At which pressure does the band gap of Li2O (antifluorite) reach 6.649 eV, within 0.010 eV? We answer this with HSE06 calculations in Quantum ESPRESSO. The atomic positions and cell shapes were relaxed with PBEsol first. In this exercise, calculations are limited to 0, 2, 4 and 8 GPa.

The calculation at 4 GPa comes out at 6.703 eV. Too high so far. Since one run says nothing about the direction, we add a run at 8 GPa. It gives 6.792 eV. A linear estimate based on the last two runs points to about 1.6 GPa. We take the nearest available setting, 2 GPa, which gives 6.652 eV. That is close enough to the target of 6.649 eV, and we stop after three runs.